To locate the biaxial strain in the (0001) plane giving a mean nearest-neighbour distance of 2.835 Å (within 0.001 Å) for Gd2PSe (R-3m), a series of PBEsol calculations was run in VASP. The grid of settings comprised 0, +0.5, +1 and +1.5 % only.

A first calculation was made at 0 % and gave 2.824 Å. The run so far had given a value that was too low. The next setting, +1 %, was taken on the side indicated because stretching a crystal usually moves its atoms apart. It yielded 2.835 Å. The value was within the tolerance, and the search was complete after two runs.